We want the pressure at which the minimum direct gap of SnC (P6_3mc) comes to 0.94 eV, give or take 0.02 eV. Calculations with PBEsol in VASP should tell us. The settings available for runs are 0, 3, 6 and 12 GPa, and only those.

We start at 0 GPa and get 0.84 eV. Run one was already at the end of the range, and the value was too low. That leaves one direction to go, so the next run used 6 GPa. Result: 1.06 eV. A straight line through the last two runs reaches the target at about 2.7 GPa. The nearest available setting is 3 GPa, which gives 0.95 eV. That is inside the tolerance, so the search stops here after three runs.